Finding a target minimum direct gap among crystals of three elements

Using B3LYP in VASP 6.6.1, we calculate the minimum direct gap of 11 crystals of three elements one at a time until one reaches 0.93 eV, within 0.20 eV. PBEsol supplies the relaxed structures on which these calculations rest. The mean atomic mass is known for all candidates. The table collects it.

| candidate | mean atomic mass (u) |
|---|---|
| ZnSnO3 (Pnma) | 46.42 |
| YCuO2 (R-3m) | 46.11 |
| NaTcO4 (I4_1/a) | 30.66 |
| TaSbO5 (I4mm) | 54.67 |
| Rb2PdI6 (Fm-3m) | 115.42 |
| Mg2SiO4 (I-42d) | 20.10 |
| Zn2BeS3 (P3m1) | 39.33 |
| BeSO4 (I-4) | 17.51 |
| TaVO5 (I4mm) | 44.56 |
| BiSbO4 (P2_1/c) | 65.79 |
| YInN2 (Cmmm) | 57.94 |

For crystals of three elements, earlier results link a higher mean atomic mass to a smaller minimum direct gap in most cases. We let this steer the search. Our first choice, YInN2, yields 2.44 eV. That is too high, so we turn to a crystal with a higher mean atomic mass: BiSbO4, with 65.79 u. It gives 3.15 eV. Contrary to the rule of thumb, BiSbO4 takes us further from the target. Clearly, the mean atomic mass is not all that counts. Since the value lies above the target, we move to a higher mean atomic mass and take Rb2PdI6, at 115.42 u. It yields 0.85 eV. This is the crystal we are looking for, so the search stops here.